We want the biaxial strain in its plane at which ZrHfSeS3O2 (single layer) has an effective hole mass of 0.325 mₑ, to within 0.005 mₑ, and we find it with PBEsol calculations in SIESTA 5.4.2. The possible settings are -2, -1, 0, +1 and +2 %. Runs at other values are not an option.

A first calculation at 0 % yields 0.344 mₑ. It is too high so far, but one run alone cannot tell us which way to move. A second run at +2 % gives 0.399 mₑ.

On a straight line through the last two points, the target sits at about -0.7 %. The closest setting available is -1 %, with a result of 0.326 mₑ. That is close enough, and the search ends.